Search over thickness of a film with (10-10) faces for a target mean nearest-neighbour distance of NbN (NiAs type)

The question addressed is at which thickness of a film with (10-10) faces the mean nearest-neighbour distance of NbN (NiAs type) reaches 2.167 Å, within 0.002 Å. This is answered by r2SCAN+rVV10 calculations in the unnamed plane-wave code. Runs are possible at 5.2, 7.8, 10.3 and 12.9 Å and at no other settings.

A first run was made at 5.2 Å, giving 2.133 Å. Since the first run, at an extreme setting, gave a value that was too low, the settings on one side only are left. The next run is made with 10.3 Å, giving 2.167 Å. The result lies within the tolerance of the target, and no further runs are made. In total, two runs were required.